We used VASP with PBEsol to work out which pressure gave Mg2GeO4 (spinel) a density of 4.44 g/cm³, allowing 0.01 g/cm³ either way. Only the settings 0, 3, 6 and 9 GPa are admissible for the calculations.

We started at 0 GPa and got 4.37 g/cm³. Since pressure raises the density, and our value was too low, we went to 6 GPa next. It came out at 4.51 g/cm³. Going by a straight line through the two latest results, the target sat at roughly 3.0 GPa. The closest setting on offer was 3 GPa, which came out at 4.44 g/cm³. That fell inside the tolerance, and we were done after three runs.